# Search for the pressure at which P (Pm-3m) reaches a target volume per atom

For P (Pm-3m), the pressure is varied until the volume per atom comes within 0.04 Å³ of 12.95 Å³, with each setting calculated in VASP 6.6.1 at the HSE06+D3(BJ) level. No setting other than 0, 2.5, 5 and 10 GPa can be used in a run.

The first run is made at 0 GPa and gives 13.35 Å³. The next setting is 2.5 GPa, since the value so far is too high and pressure lowers the volume per atom. The run with 2.5 GPa returns 13.15 Å³.

From a linear estimate based on the last two results, the target is expected near 5.0 GPa. The closest setting that can be used is 5 GPa, where 12.97 Å³ is obtained. The target is thereby met within the tolerance, so no further runs are made.